The question here is at which share of Pd replaced by Au the density of states near the Fermi level of CaPd2Si2 (Fmmm) reaches 0.323 states/eV per atom, within 0.010 states/eV per atom. It is answered with PBE calculations in CP2K. Calculations for this entry are available only at 0, 25, 50, 75 and 100 %.

A first calculation at 0 % returns 0.514 states/eV per atom. Too high at the extreme setting, so the next run moves inward. At 25 % the result is 0.467 states/eV per atom. Since the target has not yet been reached, the search continues in the same direction to 50 %, where the result is 0.417 states/eV per atom.

By a linear estimate from the last two runs, the target should lie near 97 %. Using the closest available setting, 100 %, gives 0.295 states/eV per atom. As the target sits between the results at 50 % and 100 %, the next calculation uses 75 % from within that range, with the result 0.348 states/eV per atom. Between the neighbouring settings 75 % and 100 % the result passes the target of 0.323 states/eV per atom, but neither of them lands within the tolerance. The best available is 75 %, which gives 0.348 states/eV per atom, and a straight line drawn between the two results meets the target at about 87 %.

All runs from the steps above are collected in the table below, kept in the order in which they were done.

```
share replaced (%)  DOS within 0.4 eV of the Fermi level (states/eV per atom)
0                                                                       0.514
25                                                                      0.467
50                                                                      0.417
100                                                                     0.295
75                                                                      0.348
```